Adjusting share of Ca replaced by Li to reach a target density in Ca (fcc)

Using PBEsol in VASP 6.6.1, runs on Ca (fcc) are made at several values of share of Ca replaced by Li until the density comes to 1.625 g/cm³, within 0.050 g/cm³. Calculations could be carried out only at the following settings: 0, 25, 50, 75 and 100 %.

A first calculation was made at 75 %. It gave 0.952 g/cm³. The value falls short of the target, and one run alone does not indicate the direction. A second run at 25 % gave 1.456 g/cm³. A linear estimate from the last two results places the target near 8 %. The run at 0 %, the closest setting available, gave 1.638 g/cm³. The result agrees with the target of 1.625 g/cm³ within the tolerance, so no further runs are needed. The search took three runs.